This section describes a search among 12 films that contain magnesium for a band gap of 2.4 eV (tolerance 0.1 eV). Candidates were calculated sequentially with r2SCAN in the unnamed code.

Earlier calculations provide the mean nearest-neighbour distance for every candidate. These values are collected in the following table.

| candidate | crystal structure | film | mean nearest-neighbour distance (Å) |
|---|---|---|---|
| Mg2Ge(110) | antifluorite | 9.0 Å | 2.712 |
| Mg3Sn(0001) | P6_3/mmc | 10.3 Å | 3.101 |
| MgSiP2(110) | I-42d | 16.2 Å | 2.300 |
| Mg2As2O7(110) | C2/m | 15.5 Å | 1.742 |
| MgZnTe2(110) | I-42d | 11.1 Å | 2.651 |
| MgCN2(11-20) | P6_3/mmc | 8.1 Å | 1.445 |
| MgCdTe2(11-20) | P3m1 | 11.4 Å | 2.771 |
| MgAl2Cu(001) | Cmcm | 7.0 Å | 2.471 |
| Mg2CdSe3(010) | Cc | 6.3 Å | 2.529 |
| Mg2C(110) | antifluorite | 3.8 Å | 2.215 |
| MgHfIn2O6(11-20) | P-3m1 | 7.0 Å | 2.032 |
| MgTiO3(0001) | R-3 | 14.0 Å | 1.867 |

Previous results for films that contain magnesium show a general tendency for the band gap to be smaller when the mean nearest-neighbour distance is larger, and candidates were chosen with this in mind.

We began with MgCN2(11-20), obtaining a band gap of 3.6 eV.

Being above the target, this result points to a larger mean nearest-neighbour distance. MgTiO3(0001), with 1.867 Å, was therefore calculated next and gives 2.9 eV.

A straight line through the last two results puts the target at a mean nearest-neighbour distance of about 2.168 Å. Of the remaining candidates, Mg2C(110) comes closest (2.215 Å), and it gives 0.0 eV.

A linear estimate from the two most recent results places the target near a mean nearest-neighbour distance of 1.927 Å. The nearest remaining candidate is MgHfIn2O6(11-20), with 2.032 Å, which yields 2.3 eV.

Its value matches the target of 2.4 eV within the tolerance, so this is the crystal being looked for.